The question is which biaxial strain in the (001) plane brings the strain normal to the plane of Ba2TiSnO6 (Pmm2) to 1.443 %, within 0.100 %. Calculations with PBE in the unnamed plane-wave code answer it. The available settings are -1.5, -0.75, +0.75 and +1.5 %. No others can be run.

The search starts at −0.75 %. The result is 0.686 %. The value so far is too low. It is known that a crystal that is stretched in a plane usually gets thinner across it. This points to −1.5 %. The run there gave 1.437 %. This is within the tolerance. The search ends.